# The biaxial strain in the (001) plane at which In5S5Cl (P2_1/m) reaches a given minimum direct gap

The question here is what biaxial strain in the (001) plane brings the minimum direct gap of In5S5Cl (P2_1/m) to 1.167 eV, within 0.005 eV. Runs with LDA in CP2K 2026.2 are used to find it. The calculations use structures that had first been relaxed with PBE. The data set contains runs for 0, +0.75, +1.5 and +2.25 %, and for no other settings.

Starting at 0 %, the calculation gives 1.215 eV.

The first run used a setting at one end of the available range, and its value came out too high. Only settings on one side of it remain, so the next run uses +1.5 %. It gives 1.166 eV.

The result is within the tolerance, so the search stops here.

For exactly 1.167 eV, interpolation between the runs gives a setting of about +1.469 %.